# Finding the biaxial strain in the (001) plane that gives YNi2Si2 (I4/mmm) a chosen mean nearest-neighbour distance

The aim is to find the biaxial strain in the (001) plane at which YNi2Si2 (I4/mmm) has a mean nearest-neighbour distance of 2.474 Å, within 0.001 Å. The runs use MACE-MPA-0 in MACE. Calculations are available only at 0, +0.75, +1.5 and +2.25 %.

A first calculation at +2.25 % yields 2.490 Å.

So far the value was too high. The search moved to +0.75 % because stretching a crystal usually moves its atoms apart. This run gave 2.474 Å.

This is close enough to the target. The search took two runs in all.